At what biaxial strain in the (0001) plane does Ti2Ni2N3F3 (R3) have a volume per atom of 11.27 Å³, within 0.03 Å³? PBE runs in VASP are used to find out. Runs are possible only at -2, -1, 0, +1 and +2 %.

The first run, at 0 %, gives 11.48 Å³. So far the result is too high, and stretching a crystal usually gives it more volume. That points to -1 %, which gives 11.35 Å³. From the last two runs, a linear estimate gives roughly -1.6 %. -2 % is the nearest setting on offer, and it yields 11.21 Å³. No setting hits the target. -2 % and -1 % are neighbours, and 11.27 Å³ lies between their results, but neither result is within the tolerance. Closest is -2 %, with 11.21 Å³. A straight line between the two reaches 11.27 Å³ at about -1.6 %.